InN (zinc blende): finding the right biaxial strain in the (001) plane for a target maximum zone-centre phonon frequency without LO shift

Take InN (zinc blende). Which biaxial strain in the (001) plane gives it a maximum zone-centre phonon frequency without LO shift of 497.9 cm⁻¹, to within 4.0 cm⁻¹? We'll find out by running LDA in CP2K. The choices are -4.5, -3, -1.5 and 0 %. Those are the only settings we can run.

The first run is at -4.5 %, and it gives 525.7 cm⁻¹. The first run used the extreme setting. Its value came out too high. That leaves one direction. We try -1.5 % and get 487.5 cm⁻¹. Put a straight line through those two points. The target sits at roughly -2.3 %. We run -3 %, the nearest setting, and get 506.4 cm⁻¹. We cannot meet the target of 497.9 cm⁻¹ with any setting. The two neighbours -3 % and -1.5 % bracket it. Each one misses. The closer one is -3 %, at 506.4 cm⁻¹. Straight-line interpolation gives about -2.3 %.

Here are all the runs, in the order we made them.

```
strain (%)  max. phonon at Γ, no LO shift (cm⁻¹)
-4.5                                       525.7
-1.5                                       487.5
-3                                         506.4
```